Here I try to find, out of 13 crystals of space group F-43m, one whose minimum direct gap is 4.153 eV within 0.100 eV. Each candidate is calculated separately with PBEsol in GPAW 26.7.0. I used structures that had been relaxed beforehand with PBE. Below, the candidates are listed with their known mean atomic mass.

| candidate | mean atomic mass (u) |
|---|---|
| GeSnO4 | 43 |
| MgZnAl4O8 | 23 |
| BaCaYBiO6 | 57 |
| BaNaZrBiO6 | 56 |
| TiSiO4 | 23 |
| K2ZrZnS4 | 45 |
| SiGe5N8 | 36 |
| RbIO4 | 46 |
| ZrSiO4 | 31 |
| ZnSO4 | 27 |
| BaCaYPO6 | 39 |
| SrCaHfTiO6 | 45 |
| MgSc4ZnO8 | 28 |

Among crystals of space group F-43m, those with a higher mean atomic mass have mostly shown a smaller minimum direct gap in earlier results. I relied on this when selecting candidates.

Starting with BaNaZrBiO6, I obtain a minimum direct gap of 1.209 eV. That is too low, so I take a crystal with a lower mean atomic mass next: MgSc4ZnO8, with 28 u. It gives 3.455 eV. Since the value is below the target, I choose MgZnAl4O8, whose mean atomic mass is lower at 23 u. Its result is 4.213 eV. It matches the target of 4.153 eV, so the search ends with this crystal.